This search covers 10 crystals of space group I-4m2 that contain nitrogen. The aim is an elastic constant C13 of 146.22 GPa, within 4.00 GPa, calculated with PET-OMat-S in UPET 0.3.1, one crystal after another. For each candidate, the formation energy is already known from earlier calculations. The table collects these values.

\begin{tabular}{lr}
\hline
candidate & formation energy (eV/atom) \\
\hline
Al3Ga2As4N & -0.41 \\
Ta4CN2 & -0.86 \\
Al2InP2N & -0.48 \\
YScIn2N4 & -0.77 \\
B3PN2 & -0.53 \\
In5As4N & -0.08 \\
GaB2PN2 & -0.32 \\
Al2InSb2N & -0.05 \\
Al2InAs2N & -0.35 \\
YAl2Ga4AsN8 & -0.56 \\
\hline
\end{tabular}

Earlier results for crystals of space group I-4m2 that contain nitrogen show that those with a higher formation energy mostly have a lower elastic constant C13. This guides the choice of candidates.

We begin the search at Al2InAs2N, which yields 63.78 GPa.

The result lies below the target. Next is YScIn2N4, whose formation energy is lower (−0.77 eV/atom), and it yields 120.81 GPa.

Too low. We pick Ta4CN2 with a lower formation energy of −0.86 eV/atom and obtain 149.00 GPa.

The result meets the target of 146.22 GPa, so this crystal is the answer.